Search among crystals of space group R3m that contain phosphorus for a crystal with a given band gap

The aim is to find, among 9 crystals of space group R3m that contain phosphorus, a crystal whose band gap is within 0.06 eV of 1.35 eV. Each candidate is calculated in turn with PBEsol in VASP. For all candidates, the mean atomic mass is known beforehand and listed below.

| candidate | mean atomic mass (u) |
|---|---|
| Al3Ga4P7 | 41.19 |
| Cu4PbP10 | 51.41 |
| CaAg4SbP | 89.18 |
| In4BAs2P3 | 71.29 |
| Al2Ga2AsP3 | 45.16 |
| AlGaIn3P5 | 59.60 |
| Al2BiP | 73.48 |
| Ga8SbP5N2 | 53.90 |
| AlGa4P5 | 46.07 |

Earlier results for crystals of space group R3m that contain phosphorus show that those with a higher mean atomic mass mostly have a smaller band gap, which guides the choice.

1. For the first candidate, AlGaIn3P5, the band gap is 0.78 eV.
2. The value falls short of the target, so Al2Ga2AsP3, with a lower mean atomic mass of 45.16 u, comes next and gives 1.09 eV.
3. Being too low, the result calls for a lower mean atomic mass. Al3Ga4P7, with 41.19 u, gives 1.38 eV.

This crystal matches the target of 1.35 eV within tolerance and is the one sought, found after three runs.